# Which biaxial strain in the (001) plane gives HfCl4 (P2/c) the strain normal to the plane we want

The question here is at which biaxial strain in the (001) plane the strain normal to the plane of HfCl4 (P2/c) reaches −0.8 %, within 0.1 %. We answer it with PET-MAD-S 1.6+D3(BJ) calculations in UPET. Only a fixed set of settings is available for runs, namely -2, -1, +1 and +2 %.

The first run, at −2 %, gives 1.2 %.

Given that a crystal that is stretched in a plane usually gets thinner across it, and with the last value too high, the search moves on to +1 %. That run gives −0.4 %.

From a straight line through the last two points, the target should be at roughly +1.8 %. At +2 %, the nearest setting, we get −0.8 %.

The target of −0.8 % is met within the tolerance, and the search ends here.